At which pressure does the lattice parameter b of HfTi2NbN4 (P2/m) come to 3.0585 Å, within 0.0030 Å? We answer this with MACE-MPA-0 runs in MACE 0.3.16. The setup allows runs at 0, 4, 8, 12 and 16 GPa and at no other settings.

Starting point 0 GPa. Result: 3.0852 Å. The value so far is too high. Since pressure usually shortens the lattice parameters, the next run moves to 8 GPa, which gives 3.0576 Å.

That lies close enough to 3.0585 Å, and the search ends after two runs. For exactly 3.0585 Å, interpolation between runs suggests about 7.74 GPa.